**The share of S replaced by Se at which CaS (rock salt) reaches a target bulk modulus**

The question is which share of S replaced by Se gives CaS (rock salt) a bulk modulus of 55.87 GPa, within 0.40 GPa. It is answered by calculations with PBEsol, carried out in Quantum ESPRESSO 7.5. Calculations are available only at the following settings: 0, 25, 50, 75 and 100 %.

The search begins at 100 %, which gives 53.07 GPa. The first run was made at a setting at one end of the range, and its value was too low, so only settings on one side remain. The next run therefore uses 50 %, which gives 56.76 GPa. Since the target falls between the values at 50 % and 100 %, 75 % is tried next. It gives 55.73 GPa. This value is acceptable, being within the tolerance, and the search concludes with three runs in all.